### Identifying a crystal with a target density among crystals of space group Pmm2 that contain tin

The task was to identify which of 16 crystals of space group Pmm2 that contain tin has a density of 9.91 g/cm³ within 0.20 g/cm³. The density was computed successively for individual candidates with SevenNet-l3i5 in SevenNet.

For all candidates, the mean atomic mass is known in advance, as listed below.

```
candidate   mean atomic mass (u)
Ag3Pt3SnSb                 143.7
CaSn2PbO6                   58.1
Ag5PdSn2                   110.4
TaGeSn2O8                   51.6
Cu5AgSn2                    82.9
SnPbBi2O6                   84.0
Ca2TiSnO6                   34.3
ZrSnPb2O6                   72.0
Ge7Sn                       78.4
CuAg5Sn2                   105.0
Ag3Pd3Sn2                  110.0
InCu5Sn2                    83.7
Si4Ge3Sn                    56.1
LiAlSn2O6                   36.7
Cu3Pd3Sn2                   93.4
ZrSn2Pb3O9                  72.9
```

Earlier results establish a tendency within crystals of space group Pmm2 that contain tin: those with a higher mean atomic mass mostly have a higher density. The candidates were chosen with this in mind.

The search started with Si4Ge3Sn, whose density comes out as 4.02 g/cm³. To raise the result, we selected a crystal with a higher mean atomic mass: Ag3Pt3SnSb, at 143.7 u. Its calculation yields 12.87 g/cm³. Linear estimation from the two most recent results points to a mean atomic mass of about 114.4 u. Among the remaining crystals, Ag5PdSn2, with 110.4 u, is closest and gave 9.71 g/cm³. As this value matches the target within the tolerance, the search ends with this crystal, after three runs in total.